Here is a search problem. For Si3Ge2PbC2 (P3m1), at which pressure does the volume per atom come to 14.8 Å³ within 0.1 Å³? The runs use LDA in CP2K 2026.2. The available settings are limited to 0, 2, 4 and 6 GPa.

We start at 0 GPa. The result is 15.7 Å³.
The current value is too high, and pressure lowers the volume per atom. Both together point to 4 GPa as the next setting. Running it gives 15.1 Å³.
From the last two results, a straight line suggests about 6.0 GPa. So we try 6 GPa, the nearest available setting. The result is 14.8 Å³.
This is within the tolerance, so the search ends here.

To keep track of the steps, the following table gives each run in turn, starting with the first.

| pressure (GPa) | volume per atom (Å³) |
|---|---|
| 0 | 15.7 |
| 4 | 15.1 |
| 6 | 14.8 |